Among 13 crystals of space group Cm that contain arsenic, we search for one whose bulk modulus equals 62 GPa to within 1 GPa. Each candidate is calculated in turn with PET-OMat-S+D3(BJ) in UPET. Earlier calculations provide the mean nearest-neighbour distance for all of the candidates, summarised in the table that follows.

\begin{tabular}{lr}
\hline
candidate & mean nearest-neighbour distance (Å) \\
\hline
AlIn4AsP4 & 2.48 \\
Al5Ga3Sb2As6 & 2.48 \\
Al4In8SbAsP10 & 2.45 \\
AsPTeSe2 & 2.51 \\
Ga3BSbAs3 & 2.31 \\
Bi4AsTe2Se2Br & 2.89 \\
Al3In3Bi3AsP2 & 2.52 \\
GaAsP2 & 2.36 \\
Al2Ga5InAs8 & 2.47 \\
AlGa5As2P4 & 2.37 \\
Al4GaSb4As & 2.58 \\
Al3Ga3Sb2As4 & 2.49 \\
Al5Ga3Sb3As5 & 2.50 \\
\hline
\end{tabular}

Earlier results for crystals of space group Cm that contain arsenic show that those with a larger mean nearest-neighbour distance mostly have a lower bulk modulus. This trend guides the choice among the candidates. We begin with Al2Ga5InAs8, for which the calculation gives 65 GPa. As the value is too high, the next candidate should have a larger mean nearest-neighbour distance. For Al5Ga3Sb3As5, with 2.50 Å, the calculation gives 62 GPa. The search thus ends with this crystal, which matches the target of 62 GPa within the tolerance. In total it took two runs.